# Selecting among crystals that contain oxygen by volume per atom

Calculations with HSE06 in the unnamed code are used to find, among 14 crystals that contain oxygen, one whose volume per atom is 10.321 Å³ within 0.500 Å³. Candidates are taken one at a time.

The mean atomic mass of each candidate is already known and is listed below.

| candidate | mean atomic mass (u) |
|---|---|
| Ba2AlRuO6 (Fm-3m) | 50 |
| La2MnZnO6 (R-3) | 49 |
| BaSrCuO3 (Pmmm) | 56 |
| AlNi2Cu3O6 (C2/m) | 36 |
| BaO (P6_3/mmc) | 77 |
| ZnSiO3 (R3c) | 28 |
| BaNaNb2O6 (P4/mmm) | 44 |
| KNbO3 (R3m) | 36 |
| SrTa2O6 (P-31m) | 61 |
| Cd5S4O (I-4m2) | 71 |
| BaSrGe2O6 (Fm-3m) | 47 |
| Sr3PbO4 (Pm-3m) | 67 |
| La2InFeO6 (R-3) | 54 |
| LaLu3Al4O12 (Im-3m) | 48 |

The choice is guided by earlier results for crystals that contain oxygen: within that group, those with a higher mean atomic mass mostly show a larger volume per atom.

The search starts with BaSrCuO3, which gives 15.820 Å³. Too high, so the search moves to a lower mean atomic mass. AlNi2Cu3O6, at 36 u, yields 10.224 Å³. Being within the tolerance, this crystal satisfies the search, and no further candidates are examined.